For Zr2HfTiN4 (P2/m), I look for the share of N replaced by S that brings the distance to the site's neighbours to 2.518 Å, with a tolerance of 0.010 Å. Each run is an r2SCAN calculation in the unnamed code. I can only run the calculation at the following settings: 0, 6.25, 12.5 and 25 %.

A run at 0 % comes first, and it yields 2.247 Å. Since I began at an extreme setting and the value was too low, every remaining candidate lies on one side of it. I therefore move to 12.5 % and obtain 2.468 Å. The change was in the right direction, though not large enough. A run further on, at 25 %, yields 2.524 Å. The result is close enough to the target, so I end the search after three runs. An interpolation between the runs suggests that exactly 2.518 Å corresponds to about 23.66 %.

The table below lists all the runs I have just described, in the order in which I made them.

| share replaced (%) | mean distance to neighbours (Å) |
|---|---|
| 0 | 2.247 |
| 12.5 | 2.468 |
| 25 | 2.524 |